Among 15 crystals of three elements, a crystal with an elastic constant C13 of 81.42 GPa ± 5.00 GPa is sought. Candidates are calculated one by one with PBE in VASP 6.6.1. The mean nearest-neighbour distance of each candidate, known from earlier calculations, is listed below.

```json
[
  {"candidate": "YTaO4", "structure": "I4_1md", "mean nearest-neighbour distance (Å)": 2.0190},
  {"candidate": "Al5Ni3Cu2", "structure": "P4/mmm", "mean nearest-neighbour distance (Å)": 2.5156},
  {"candidate": "SiPbC2", "structure": "I-42d", "mean nearest-neighbour distance (Å)": 2.0073},
  {"candidate": "GaInN2", "structure": "P3m1", "mean nearest-neighbour distance (Å)": 2.0175},
  {"candidate": "ZnSiSe3", "structure": "R3c", "mean nearest-neighbour distance (Å)": 2.4500},
  {"candidate": "Zn3HgS4", "structure": "P3m1", "mean nearest-neighbour distance (Å)": 2.3824},
  {"candidate": "CsLiS", "structure": "P6_3/mmc", "mean nearest-neighbour distance (Å)": 2.8648},
  {"candidate": "Cd2SeS", "structure": "P-4m2", "mean nearest-neighbour distance (Å)": 2.6062},
  {"candidate": "Ga2InAs3", "structure": "P6_3mc", "mean nearest-neighbour distance (Å)": 2.5231},
  {"candidate": "ZrHfO4", "structure": "I-4m2", "mean nearest-neighbour distance (Å)": 2.0749},
  {"candidate": "TaNbB2", "structure": "P4/mmm", "mean nearest-neighbour distance (Å)": 2.3019},
  {"candidate": "ZrVC2", "structure": "P4/mmm", "mean nearest-neighbour distance (Å)": 2.2095},
  {"candidate": "Sn4PbSe5", "structure": "I4/mmm", "mean nearest-neighbour distance (Å)": 3.0141},
  {"candidate": "ScInN2", "structure": "R3m", "mean nearest-neighbour distance (Å)": 2.1260},
  {"candidate": "CsTlCl2", "structure": "P-3m1", "mean nearest-neighbour distance (Å)": 3.3577}
]
```

The selection uses a trend seen in earlier results for crystals of three elements: a larger mean nearest-neighbour distance mostly comes with a lower elastic constant C13. Sn4PbSe5 is taken first. Result: 11.56 GPa. Below target, so the next choice is Zn3HgS4, with a smaller mean nearest-neighbour distance of 2.3824 Å. It yields 39.47 GPa. Since the result falls short of the target, the search turns to SiPbC2, whose mean nearest-neighbour distance is smaller, at 2.0073 Å. Its result is 97.30 GPa. The straight line through the two latest results reaches the target near a mean nearest-neighbour distance of 2.1103 Å. The nearest candidate left is ScInN2, at 2.1260 Å, which gives 80.08 GPa. This meets the target within the tolerance, and the search among the crystals ends here.